Finding the thickness of a film with (010) faces that gives YTlBr4 (Cmmm) the right electron affinity

The aim here is to find the thickness of a film with (010) faces at which the electron affinity of YTlBr4 (Cmmm) reaches 3.622 eV, within 0.010 eV. Calculations with PBEsol in GPAW 26.7.0 provide the answer. Because runs can only be performed at 5.2, 10.5, 15.7 and 20.9 Å, the question comes down to choosing among these settings.

The search begins at 20.9 Å, where the result is 3.664 eV.

The search began at the edge of the range, where the result turned out too high. That narrowed the options to settings on one side only, and the following run, with 10.5 Å, gives 3.587 eV.

As the target sits between the results at 10.5 Å and 20.9 Å, the setting 15.7 Å in between is tried next. The result is 3.627 eV.

This settles the question: at 15.7 Å the value comes to 3.627 eV, within range of 3.622 eV, and it took three runs to get there.